Among 9 point defects in crystals that contain barium, we are looking for one with a defect formation energy of 0.7 eV, within 0.1 eV. We compute the defect formation energy for one crystal after another, using PBEsol in the unnamed code. Here is the maximum shift of a host atom for each candidate, known from earlier calculations:

| candidate | crystal structure | defect | max. shift of a host atom (Å) |
|---|---|---|---|
| BaPtSi3 | I4mm | C interstitial, cell of 26 atoms | 0.4 |
| BaSrCa8 | P4/m | Ca interstitial, cell of 31 atoms | 1.5 |
| Ba2CaNb4PbO12 | I4/mmm | Nb vacancy, cell of 39 atoms | 0.6 |
| BaSi2 | CdI2 type | Ni interstitial, cell of 55 atoms | 0.6 |
| Ba2MgP2 | Ibam | Mg interstitial, cell of 31 atoms | 0.5 |
| Ba3Zn2Au2P4 | P-3m1 | Ba vacancy (next to 6 Au and 6 P), cell of 32 atoms | 0.1 |
| Ba2TaBiO6 | R-3 | O interstitial, cell of 41 atoms | 0.8 |
| Ba2TiNbO6 | P4/mmm | Ti-on-Ba antisite, cell of 30 atoms | 0.2 |
| Ba2CuO2F | R-3m | O vacancy, cell of 41 atoms | 0.2 |

Among point defects in crystals that contain barium, earlier results show that a larger maximum shift of a host atom mostly comes with a lower defect formation energy. This guides which candidate we try next.

1. We start with the Mg interstitial in Ba2MgP2, and its defect formation energy comes out as 1.3 eV.
2. The result exceeds the target. The next choice, the Nb vacancy in Ba2CaNb4PbO12, has a larger maximum shift of a host atom of 0.6 Å and gives 1.5 eV.
3. The Nb vacancy in Ba2CaNb4PbO12 doesn't follow the rule of thumb, since its result lies further from the target. So there is more to it than the maximum shift of a host atom. Since the value exceeds the target, the next candidate has a larger maximum shift of a host atom. This is the O interstitial in Ba2TaBiO6 (0.8 Å), which yields 0.6 eV.

This is the crystal we were looking for, so the search ends here.